# Matching a target Fermi velocity within crystals of space group R-3m

This entry records a search among 14 crystals of space group R-3m for a Fermi velocity of 6.281 ×10⁵ m/s, within 0.200 ×10⁵ m/s. I run PW91 in GPAW 26.7.0 for one candidate at a time. Before these calculations I relaxed the structures with PBE. For each candidate the table gives the known mean atomic mass.

```
candidate  mean atomic mass (u)
ZrNbN2                    53.04
Ba2N                      96.22
ReMo                     141.08
ScAlBi2                  122.47
ScAlAs2                   55.45
PdBi                     157.70
MgSnN2                    42.76
MnMo                      75.44
Cd2SbCl                   95.51
Cd2BiCl                  117.31
LiNiO2                    24.41
Cd2PCl                    72.81
Cd2AsCl                   83.80
SiSn                      73.40
```

Earlier results for crystals of space group R-3m show that those with a higher mean atomic mass mostly have a higher Fermi velocity. I use this to guide the choice. The first candidate is MnMo, and its Fermi velocity comes out as 3.892 ×10⁵ m/s. The value falls short, so the next candidate is ScAlBi2, with the higher mean atomic mass of 122.47 u. I get 5.009 ×10⁵ m/s. To bring the value up I go to a higher mean atomic mass: ReMo at 141.08 u gives 6.333 ×10⁵ m/s. This is the crystal I was looking for.